The goal is the biaxial strain in the (100) plane at which ScTaO4 (P2/c) has a minimum direct gap of 4.076 eV, to within 0.007 eV. Runs use PBEsol in Quantum ESPRESSO. Settings available for runs: -0.8, 0, +0.8 and +1.6 %. Intermediate values are not covered.

Starting at +1.6 %, the result is 4.014 eV.

+0.8 % is tried next and gives 4.073 eV. It was the only direction left, because the first run used an extreme setting and its value was too low.

This is within the tolerance, so the search ends.